# Searching crystals that contain tungsten for a chosen density of states near the Fermi level

Among 9 crystals that contain tungsten, we looked for a crystal whose density of states near the Fermi level came to 0.82 states/eV per atom, to within 0.02 states/eV per atom, running LDA in SIESTA 5.4.2 for one candidate at a time.

The table below gave the mean atomic mass of each candidate, known before the search started.

```
candidate         mean atomic mass (u)
HfWSi4 (C2/m)                    79.11
WMoBi2I2 (P-6m2)                158.59
WMoN2 (Pmm2)                     76.95
W2SnS6 (P3m1)                    75.42
Al4Ni2W3 (C222)                  86.31
NbWTe4 (Cm)                     131.19
Pt3Ru3W2 (P-6m2)                157.02
PdWGe2 (P2_1)                   108.88
KNbCdWO6 (F-43m)                 52.42
```

We relied on a trend from earlier results for crystals that contain tungsten: a higher mean atomic mass mostly came with a higher density of states near the Fermi level.

The first candidate was HfWSi4, and its density of states near the Fermi level came out as 0.28 states/eV per atom.

With the result below the target, we chose WMoBi2I2, which had a higher mean atomic mass at 158.59 u, and got 0.97 states/eV per atom.

We drew a straight line through the last two points, which hit the target at a mean atomic mass of about 141.31 u. The closest remaining candidate was NbWTe4 (131.19 u), and it came out at 0.53 states/eV per atom.

A straight line through the last two results put the target at a mean atomic mass of about 149.25 u. Of the crystals left, Pt3Ru3W2 came nearest, with 157.02 u, and it gave 0.64 states/eV per atom.

We stopped the search without a match. Going by the rule that guided it and what we had already computed, the mean atomic mass had to land between 157.02 u and 158.59 u to reach 0.82 states/eV per atom. No candidate we hadn't tried yet sat in that window. Of everything we ran, WMoBi2I2 came closest, with 0.97 states/eV per atom.